**The formation energy of crystals of three elements and the search for a wanted value**

Which of 10 crystals of three elements has a formation energy of -0.885 eV/atom, within 0.080 eV/atom? Calculations with r2SCAN in VASP 6.6.1 answer this, one candidate at a time.

Previous calculations have already established the mean nearest-neighbour distance of the candidates, and these values are listed here.

```json
[
  {"candidate": "HfIrAs", "structure": "half-Heusler", "mean nearest-neighbour distance (Å)": 2.64},
  {"candidate": "Mg5Zn2S7", "structure": "Immm", "mean nearest-neighbour distance (Å)": 2.57},
  {"candidate": "Al2BP3", "structure": "P3m1", "mean nearest-neighbour distance (Å)": 2.18},
  {"candidate": "Si3CO8", "structure": "P3m1", "mean nearest-neighbour distance (Å)": 1.50},
  {"candidate": "In7Sb2As5", "structure": "R3m", "mean nearest-neighbour distance (Å)": 2.68},
  {"candidate": "Zr3Ge3N8", "structure": "P-6", "mean nearest-neighbour distance (Å)": 1.91},
  {"candidate": "Ga5BAs6", "structure": "P3m1", "mean nearest-neighbour distance (Å)": 2.35},
  {"candidate": "In2SbAs", "structure": "P-6m2", "mean nearest-neighbour distance (Å)": 2.92},
  {"candidate": "ScAsO4", "structure": "I4_1/amd", "mean nearest-neighbour distance (Å)": 1.77},
  {"candidate": "SrAl2As2", "structure": "P6_3/mmc", "mean nearest-neighbour distance (Å)": 2.66}
]
```

In earlier results for crystals of three elements, the mean nearest-neighbour distance and the formation energy have mostly risen together, so that a larger mean nearest-neighbour distance points to a higher formation energy. This serves as a guide for the search.

Taking HfIrAs as the first candidate, we obtain a formation energy of -1.035 eV/atom.

The value is below the target, and the next candidate is therefore In7Sb2As5, whose mean nearest-neighbour distance of 2.68 Å is larger. Its result is -0.327 eV/atom.

This is too high, so a crystal with a smaller mean nearest-neighbour distance comes next: SrAl2As2, whose mean nearest-neighbour distance is 2.66 Å. It gives -0.824 eV/atom.

This meets the target -0.885 eV/atom within the tolerance, and the search among the crystals concludes after three runs.